Using MACE-MPA-0 in MACE 0.3.16, we searched for the biaxial strain in the (110) plane giving a mean nearest-neighbour distance of 2.375 Å for Ga2TeS2 (I4_1md), to within 0.001 Å. The search was limited to the settings for which runs were possible, namely -0.75, 0, +0.75 and +1.5 %.

At +0.75 %, the first result was 2.383 Å.

So far the value had been too high. As stretching a crystal usually moves its atoms apart, the search continued at −0.75 %, where the result was 2.375 Å.

This was within the tolerance, and the search ended after two runs.